The aim is to find the biaxial strain in the (001) plane that brings the in-plane stress of NbAs (I4_1md) to −3.8 GPa, to within 0.3 GPa. Calculations use CHGNet 0.3.0 in the chgnet package. Only the settings -2.4, -1.2, +1.2 and +2.4 % are available for runs.

At −1.2 %, the first result is −1.9 GPa. So far the result is too high. Given that more stretching needs more tensile stress, −2.4 % is the natural next step, and it gives −3.7 GPa. Since this falls within the tolerance, no further run is needed.